Which of the sheets that contain selenium has the wanted electron affinity

I looked for an electron affinity of 4.22 eV, within 0.03 eV, among 10 sheets that contain selenium. Each candidate was calculated in turn, using optB88-vdW in SIESTA 5.4.2. The structures were relaxed with PBE+D3(BJ) before these calculations.

From earlier calculations, the candidates have the following band gaps.

| candidate | form | band gap (eV) |
|---|---|---|
| Sc2Te2Se | single layer | 0.2 |
| WMoSe4 | 4 layers | 0.9 |
| Pt2Se3S | single layer | 0.2 |
| WSeS | 4 layers | 0.9 |
| BiSbTeSe2 | 2 layers | 0.6 |
| Ga2SeS | 2 layers | 1.8 |
| BiSb3Te4Se2 | 2 layers | 0.5 |
| MoSeS | single layer | 1.6 |
| HfSn3Se8 | 2 layers | 0.3 |
| In2SeS | single layer | 1.8 |

For sheets that contain selenium, earlier results show a clear trend. A larger band gap usually means a smaller electron affinity. So I picked candidates with that in mind.

First up was Sc2Te2Se. The result was 5.05 eV.

The result was above the target. So I went to a larger band gap and chose WMoSe4 (0.9 eV). That gave 4.20 eV.

This one fits, so I stopped here.